Goal: find among 12 crystals of space group Pmm2 that contain arsenic one with a minimum optical phonon frequency of 44.96 cm⁻¹ within 2.00 cm⁻¹. Candidates are calculated one after another using PET-MAD-S 1.6 in UPET. For each candidate, the volume per atom is already known from earlier calculations. The values are:

```
candidate,volume per atom (Å³)
AlGaSbAs,25.9
AlInAsN,18.3
Ga4SbAsP2,22.9
B4SbAsP2,13.6
In2B2AsP3,18.4
AlInAsP,24.2
Ga4AsP3,20.8
Al3AsP2,21.3
Ga2In2Sb3As,30.2
GaIn3Sb3As,31.7
Al4AsP3,21.1
In4AsP3,26.4
```

Known trend for crystals of space group Pmm2 that contain arsenic: as volume per atom rises, minimum optical phonon frequency mostly falls. The choice of candidates follows this.

The search starts with Ga4AsP3, which gives 80.69 cm⁻¹. The result is above the target. In4AsP3 has a larger volume per atom (26.4 Å³) and is tried next. It gives 54.84 cm⁻¹. A straight line through the last two results puts the target at a volume per atom of about 28.5 Å³. Ga2In2Sb3As comes nearest among those left, at 30.2 Å³. It gives 45.61 cm⁻¹. This is the crystal the search was for. The search ends.